Tuning the mean nearest-neighbour distance of Fe8Co5Pd3 (Cmm2) by biaxial strain in the (001) plane

At what biaxial strain in the (001) plane is the mean nearest-neighbour distance of Fe8Co5Pd3 (Cmm2) equal to 2.4512 Å, within 0.0007 Å? We answer with PET-OMat-S runs in UPET. Runs are possible only at -3, -1.5, 0, +1.5 and +3 %.

We begin at +3 % and obtain 2.4554 Å. So far the result is too high, and stretching a crystal usually moves its atoms apart. This points to +1.5 %, which gives 2.4531 Å.

A straight line through the last two runs reaches the target at about +0.3 %. The nearest available setting is 0 %, which gives 2.4514 Å. This is within the tolerance, and the search stops here, after three runs.